### Picking one of the crystals that contain niobium by its density of states near the Fermi level

Our question: which of 11 crystals that contain niobium has a density of states near the Fermi level of 0.73 states/eV per atom, within 0.03 states/eV per atom? We calculate the density of states near the Fermi level for one candidate at a time, with r2SCAN in the unnamed code.

From earlier calculations, we have the following values of mean nearest-neighbour distance.

```json
[
  {"candidate": "TiNbSi", "structure": "P-62m", "mean nearest-neighbour distance (Å)": 2.58},
  {"candidate": "TaNbCN", "structure": "R3m", "mean nearest-neighbour distance (Å)": 2.19},
  {"candidate": "Ti2NbCN2", "structure": "I4mm", "mean nearest-neighbour distance (Å)": 2.11},
  {"candidate": "NbW3", "structure": "Cu3Au type", "mean nearest-neighbour distance (Å)": 2.87},
  {"candidate": "Ta2Nb2CN", "structure": "P3m1", "mean nearest-neighbour distance (Å)": 2.18},
  {"candidate": "Nb4CN2", "structure": "I4/mmm", "mean nearest-neighbour distance (Å)": 2.15},
  {"candidate": "NbO2", "structure": "P4_2/mnm", "mean nearest-neighbour distance (Å)": 2.01},
  {"candidate": "TaNb2W", "structure": "Heusler", "mean nearest-neighbour distance (Å)": 2.82},
  {"candidate": "NbV5C3", "structure": "P31m", "mean nearest-neighbour distance (Å)": 2.02},
  {"candidate": "Zr2TaNbN4", "structure": "P-6m2", "mean nearest-neighbour distance (Å)": 2.23},
  {"candidate": "NbAlCoRh", "structure": "P4mm", "mean nearest-neighbour distance (Å)": 2.54}
]
```

Among crystals that contain niobium, a larger mean nearest-neighbour distance mostly goes with a higher density of states near the Fermi level. This guides our choice.

We start with Ta2Nb2CN. The result is 0.38 states/eV per atom.

With the result below the target, the search moved to NbAlCoRh, whose mean nearest-neighbour distance is larger at 2.54 Å, and obtained 0.61 states/eV per atom.

A linear estimate gives a mean nearest-neighbour distance of about 2.73 Å. We choose TaNb2W, whose mean nearest-neighbour distance of 2.82 Å is the closest remaining. The calculation gives 1.02 states/eV per atom.

A linear estimate from the last two results points to a mean nearest-neighbour distance near 2.62 Å. The closest remaining candidate is TiNbSi, with 2.58 Å. Its result is 0.75 states/eV per atom.

This crystal meets the target, 0.73 states/eV per atom, and we stop after four runs.